Target strain normal to the plane for KTaO3 (cubic perovskite): a search over biaxial strain in the (001) plane

Question: what biaxial strain in the (001) plane gives KTaO3 (cubic perovskite) a strain normal to the plane of 0.50 %, within 0.09 %? The runs below use PBE as implemented in VASP. I can run calculations only at the following settings: -2.4, -1.2, +1.2 and +2.4 %.

At -2.4 %, the result is 0.92 %. My current result is too high, and a crystal that is stretched in a plane usually gets thinner across it. I therefore chose +1.2 % and obtained -0.42 %. The linear estimate from the last two runs is about -1.3 %. I run the closest setting, -1.2 %, and get 0.45 %. The value is close enough to 0.50 %, so I end the search after three runs.